Screening crystals that contain gallium by bulk modulus

Task: which of 10 crystals that contain gallium has a bulk modulus of 68.87 GPa, within 5.00 GPa? We calculate the bulk modulus with PBEsol in VASP 6.6.1, one candidate at a time.

For each candidate, the formation energy is known from earlier work. Here are the values.

| candidate | structure | formation energy (eV/atom) |
|---|---|---|
| Sc2AlGaN4 | Pmmm | −1.30 |
| AlGa2InAs4 | I-42m | −0.30 |
| GaIn2SbAs2 | Cm | −0.16 |
| Ga2InSb3 | I-4m2 | −0.09 |
| AlGa3Sb3P | Pm | −0.14 |
| ScAlGa2O6 | R-3 | −2.59 |
| GaInAs2 | P4/mmm | 0.12 |
| Al2GaSb2As | I-4m2 | −0.19 |
| ScAlGa2N4 | Pm | −1.07 |
| AlGaAg2O4 | P-3m1 | −1.69 |

Which candidate comes next? For crystals that contain gallium, earlier results help. A higher formation energy there mostly means a lower bulk modulus.

We start with Ga2InSb3. Its bulk modulus comes out as 48.33 GPa. This falls short. We try AlGa2InAs4, with a lower formation energy of −0.30 eV/atom. It gives 65.94 GPa. This is the crystal we were looking for.